Finding the pressure at which LiCl (rock salt) has the desired Debye temperature

The aim is to find the pressure at which the Debye temperature of LiCl (rock salt) comes to 420 K, within 10 K. Calculations with PBE in Quantum ESPRESSO 7.5 are used for this. The available settings are limited to 0, 2.5, 5 and 7.5 GPa, and no runs can be made at other values.

Starting at 0 GPa, the result is 403 K. The first value, obtained at the extreme setting, falls short of the target. Only one side is left open, and the next run, with 2.5 GPa, gives 451 K. Neither 0 GPa nor 2.5 GPa gives a result within the tolerance, although the target of 420 K lies between them and no setting exists between the two. Of these, 0 GPa is closer, with 403 K. By a straight line between the two results, the target would be reached at about 0.9 GPa.